The task is to find the biaxial strain in the (0001) plane that brings the density of Zr2Hf3C2N3 (R3m) to 10.745 g/cm³, within 0.020 g/cm³, using PBE in VASP 6.6.1. Here the choice is fixed in advance: a run is possible at -1.6, -0.8, 0, +0.8 and +1.6 % and at no other setting.

The first run, at 0 %, gives 10.638 g/cm³. Here is the reasoning. The value is too low, and stretching a crystal usually lowers its density. Following that, we pick −1.6 % and get 10.874 g/cm³. A linear estimate from the last two runs points to about −0.73 %. Taking the nearest available setting, −0.8 %, we get 10.756 g/cm³. This one meets the target, since −0.8 % gives 10.756 g/cm³, and we needed three runs to get there.